Screening crystals of space group P3m1 for a target minimum direct gap

This section reports on a search among 11 crystals of space group P3m1 for one with a minimum direct gap of 4.75 eV, with a tolerance of 0.10 eV. Each candidate is calculated in turn with WC in Quantum ESPRESSO 7.5. All calculations start from structures that had previously been relaxed with PBEsol.

The known values of mean atomic mass for the candidates are collected in the table below.

```
candidate,mean atomic mass (u)
Zn4SeS3,54.58
MgZnO2,30.42
Si3GeO8,23.74
Si3SnO8,27.58
MgCdTe2,97.98
ScAlO3,23.99
MgZn5S6,45.30
GaBSbP,58.32
SrGeCO,47.06
SrSnCO,58.59
Al2BSbP2,41.41
```

Earlier results for crystals of space group P3m1 show that those with a higher mean atomic mass mostly have a smaller minimum direct gap, and this guides the choice of candidates.

The first candidate is ScAlO3, whose minimum direct gap comes out as 3.49 eV.

The last result is too low, so a crystal with a lower mean atomic mass was taken next: Si3GeO8, with a mean atomic mass of 23.74 u. It gave 4.81 eV.

This crystal meets the requirement, and the search is accordingly closed.